Calculations with SevenNet-l3i5 in SevenNet determine the biaxial strain in the (010) plane at which TiTaNb2O8 (Pm) has a strain normal to the plane of 0.8 %, to within 0.2 %. Runs are available only at -1.6, -0.8, +0.8 and +1.6 %.

At -1.6 % the result is 1.8 %. The value is too high. Since a crystal that is stretched in a plane usually gets thinner across it, the next setting is -0.8 %, which gives 0.8 %. This meets the target of 0.8 % within tolerance, so no further runs are needed.